### Density of MgZnO2 (P-6m2) versus biaxial strain in the (0001) plane: search for a target value

Runs with LDA in GPAW determine at which biaxial strain in the (0001) plane the density of MgZnO2 (P-6m2) comes to 4.795 g/cm³, within 0.010 g/cm³. The available settings are limited to -2, -1, 0, +1 and +2 %.

A first run at 0 % gives 4.710 g/cm³. The current value is too low, and stretching a crystal usually lowers its density. The search therefore moves to −1 %, which yields 4.762 g/cm³.

A straight line through the two latest results meets the target near −1.6 %, so −2 % is run next. It gives 4.813 g/cm³. No available setting reaches the target of 4.795 g/cm³ within tolerance. The results for the neighbouring settings −2 % and −1 % bracket it, but neither is close enough. The closest is −2 %, with 4.813 g/cm³, and a straight line between the two results reaches the target at about −1.6 %.